The question is which of 10 crystals that contain phosphorus reaches an elastic constant C12 of 22 GPa, to within 3 GPa. Each candidate is calculated in turn using PET-OMat-S in UPET.

Values of volume per atom from earlier calculations are collected for all candidates in the following table.

| candidate | structure | volume per atom (Å³) |
|---|---|---|
| Ga5As4P | R3m | 23.211 |
| B6Sb5P | P3m1 | 17.238 |
| MnZnPI | P3m1 | 22.623 |
| Cr2W2PN3 | P3m1 | 10.259 |
| GaBSbP3 | P3m1 | 19.983 |
| BaSrPt2P2 | P-3m1 | 23.502 |
| Ga7Sb4P3 | R3m | 25.977 |
| Ba3NiP2O | P4/mmm | 30.080 |
| Mg5Co9P7 | P-6 | 12.564 |
| SrGeP2 | P3m1 | 29.013 |

The choice was guided by earlier results for crystals that contain phosphorus, among which those with a larger volume per atom mostly have a lower elastic constant C12. For the first candidate, Cr2W2PN3, the result is 99 GPa. This is too high, so a crystal with a larger volume per atom is next: Ga7Sb4P3, whose volume per atom is 25.977 Å³. It gives 32 GPa. From a straight line through the last two results, the target should lie at a volume per atom of about 28.323 Å³. SrGeP2, at 29.013 Å³, is the nearest of those left and gives 29 GPa. Because this is too high, we move to a larger volume per atom and calculate Ba3NiP2O, whose volume per atom is 30.080 Å³. This gives 22 GPa. This crystal is therefore the one the search was looking for.